At what biaxial strain in the (0001) plane does the volume per atom of GeSn (R3m) come to 28.33 Å³, within 0.07 Å³? The runs below, done with PBEsol in VASP 6.6.1, answer this. Keep in mind that we can run it at -1.6, -0.8, 0, +0.8 and +1.6 %, and at no other setting.

The first run was at 0 %, with a result of 28.70 Å³. The value so far is too high. Since stretching a crystal usually gives it more volume, the next setting belongs on the side that corrects this, so I tried -1.6 %, which gives 28.05 Å³.

Going by a straight line through the last two points, the target should be reached near -0.91 %. The nearest available setting, -0.8 %, gave 28.37 Å³. With 28.37 Å³ at -0.8 %, the target is met. In all, this took three runs.